Among films that contain sulfur: a crystal with a specified electron affinity

Among 11 films that contain sulfur, the task is to find a crystal whose electron affinity is 4.487 eV to within 0.100 eV. The electron affinity is calculated with LDA, in GPAW, candidate by candidate. Below is the mean nearest-neighbour distance of each candidate, taken from earlier calculations.

| candidate | crystal structure | film | mean nearest-neighbour distance (Å) |
|---|---|---|---|
| Ga2S3(100) | Imm2 | 12.6 Å | 2.229 |
| ZnCd2SeS2(010) | Cm | 8.0 Å | 2.342 |
| BaS(110) | rock salt | 4.4 Å | 2.905 |
| Cd3Te2S(10-10) | – | 12 Å, S at the surface | 2.613 |
| La2S3(010) | Pnma | 8.2 Å | 2.718 |
| Cd3Se2S(10-10) | – | 11 Å, S at the surface | 2.499 |
| FeS2(001) | – | 8 Å, S at the surface | 2.134 |
| MgZn2S3(010) | Cm | 5.7 Å | 2.267 |
| BaSnS2(010) | P2_1/c | 5.9 Å | 2.650 |
| Na2S(110) | antifluorite | 11.3 Å | 2.719 |
| Bi3SbTe4S2(010) | Cm | 8.5 Å | 2.707 |

Earlier results for films that contain sulfur show that those with a larger mean nearest-neighbour distance mostly have a smaller electron affinity, which guides the choice. First comes Cd3Se2S(10-10). Its electron affinity is 4.827 eV. The last result is too high, so a crystal with a larger mean nearest-neighbour distance comes next: Cd3Te2S(10-10), at 2.613 Å. It gives 4.818 eV. Above target. Next is Bi3SbTe4S2(010), whose mean nearest-neighbour distance is larger, at 2.707 Å. It returns 4.454 eV. The result is close enough to the target, and the search among crystals stops here.